Target: a lattice parameter b of 8.01 Å for Na4B2O5 (C2/c), within 0.05 Å. The setting to vary is the share of Na replaced by Li. All runs use MACE-MPA-0 in MACE. Only 0, 12.5, 50 and 100 % can be used. Other settings are not available for runs.

A first calculation at 50 % gives 7.70 Å. The value is too low. With only one run, the right direction is unclear. The second run, at 100 %, gives 7.15 Å.

A straight line through the last two runs reaches the target at about 22 %. The nearest available setting is 12.5 %. It gives 7.98 Å. This lies within the tolerance. The search took three runs.